The goal is a crystal with a volume per atom of 30.218 Å³, within 0.700 Å³, from a pool of 11 crystals of three elements. Calculations with PET-MAD-S 1.6+D3(BJ), run in UPET, check the candidates one by one. The mean atomic masses of all candidates are known from the start:

\begin{tabular}{lrr}
\hline
candidate & structure & mean atomic mass (u) \\
\hline
GaInTe2 & R3m & 110 \\
Ca3Sc2N4 & C2/c & 30 \\
AuBiCl4 & Cmmm & 91 \\
Bi2TeSe2 & C2/m & 141 \\
Al5As3P2 & Imm2 & 42 \\
InB7N8 & Cm & 19 \\
GaIn5Sb6 & P-4m2 & 115 \\
NaHS & P2\_1/m & 19 \\
WTeS & P-6m2 & 114 \\
Ga2PN & Pmc2\_1 & 46 \\
Hg3SeS2 & R3 & 124 \\
\hline
\end{tabular}

Earlier results for crystals of three elements show that those with a higher mean atomic mass mostly have a larger volume per atom. This guides the choice of the next candidate.

For InB7N8, the first candidate, the result is 11.589 Å³. The result is too low. Aiming higher, we pick a candidate with a higher mean atomic mass, namely Hg3SeS2 with 124 u, and obtain 26.857 Å³. The result lies below the target. We move to a crystal with a higher mean atomic mass, Bi2TeSe2 (141 u), and get 30.699 Å³. That is close enough to the target to end the search, after three runs, with this crystal.